### Reaching a target Fermi velocity in LuAu (CsCl type) by adjusting the biaxial strain in the (001) plane

For LuAu (CsCl type), the aim is a Fermi velocity of 7.92 ×10⁵ m/s, within 0.01 ×10⁵ m/s. The biaxial strain in the (001) plane is varied, and each setting is calculated with r2SCAN in GPAW 26.7.0. Runs can be carried out at 0, +1, +2 and +3 %, and at no other setting.

Starting at +1 %, the calculation returns 7.81 ×10⁵ m/s.
This value is too low. One run does not show which way to move, so a second run is made at +2 %. It gives 7.70 ×10⁵ m/s.
A straight line through the last two runs reaches the target at about 0.0 %. The nearest available setting is 0 %, which gives 7.92 ×10⁵ m/s.
This result is within the tolerance. No further run is needed.